# MgCdF4 (Cmmm): adjusting biaxial strain in the (010) plane to reach a prescribed band gap

Calculations with PBE, performed in VASP, are used to determine the biaxial strain in the (010) plane at which the band gap of MgCdF4 (Cmmm) equals 3.961 eV to within 0.020 eV. Calculations are available only at the following settings: -3, -1.5, 0, +1.5 and +3 %.

A first calculation is made at 0 % and returns 4.081 eV.

As the result exceeds the target and its dependence on the setting is not yet known, a second point is taken at -1.5 %, which gives 4.201 eV.

Drawing a straight line through the two most recent points, one expects the target at roughly +1.5 %. The run at +1.5 %, the nearest available setting, gives 3.967 eV.

This agrees with the target of 3.961 eV within the tolerance, and the search ends after three runs.